Which of 9 crystals that contain silicon has a mean nearest-neighbour distance of 1.717 Å, within 0.030 Å? To answer this, the mean nearest-neighbour distance of one candidate after another is calculated with MACE-MPA-0 in MACE.

The mean atomic mass is already known for each candidate and is listed in the following table.

| candidate | mean atomic mass (u) |
|---|---|
| FeNiSi2 (Pmn2_1) | 42.7 |
| NbW3Si8 (Cmmm) | 72.4 |
| Mg4Si3SnN8 (P3m1) | 25.8 |
| Ni3PtSi8 (R-3m) | 49.7 |
| SiGe5Sn2Pb2 (C2) | 104.3 |
| In4Si3O12 (I-43d) | 38.7 |
| Zr2SiGe (Pmmm) | 70.8 |
| SiGe3O8 (P1) | 31.2 |
| TiSiGe2 (P-4m2) | 55.3 |

Previous work on crystals that contain silicon indicates that a higher mean atomic mass usually accompanies a larger mean nearest-neighbour distance. This relation helps decide which candidate to try next.

1. For In4Si3O12, the first candidate, the result is 1.754 Å.
2. Since the last result is too high, SiGe3O8 is chosen next for its lower mean atomic mass of 31.2 u. The calculation gives 1.708 Å.

The result falls within the tolerance, so this crystal is the one sought, found after two runs.